# Looking through crystals that contain zinc for a given effective electron mass

Out of 9 crystals that contain zinc, we look for one with an effective electron mass of 0.202 mₑ, within 0.005 mₑ, and compute the effective electron mass one candidate at a time with PBEsol+D3 in GPAW 26.7.0. We don't relax the structures in these runs. That step uses r2SCAN, a different method, and happens first. Earlier calculations already give the band gap of each candidate, so we list them here.

| candidate | band gap (eV) |
|---|---|
| Zn2CdHgS4 (P3m1) | 0.58 |
| MgZn5Te6 (Pmm2) | 1.27 |
| Zn2PHO5 (P-1) | 3.36 |
| ZnCdSeS (P3m1) | 0.67 |
| ZnBeSn2As4 (I-4) | 0.36 |
| Zn5Cd3S8 (P3m1) | 1.12 |
| Zn3BeS4 (P3m1) | 2.49 |
| MgZnCdTeSe2 (Cmc2_1) | 1.01 |
| MgZn3Te2Se2 (P3m1) | 0.40 |

Among crystals that contain zinc, a larger band gap mostly goes with a larger effective electron mass, judging by earlier results. That guides our choice here.

First up is ZnCdSeS. It comes out at 0.096 mₑ. The result is below the target, so we go for a larger band gap. With MgZn5Te6, at 1.27 eV, we get 0.094 mₑ. The rule of thumb fails for MgZn5Te6, whose result moves away from the target. We note that band gap isn't all that counts and keep going. Since we're below the target, we try Zn3BeS4, with its larger band gap of 2.49 eV. It gives 0.204 mₑ. So this is the crystal we are looking for, and we stop after three runs.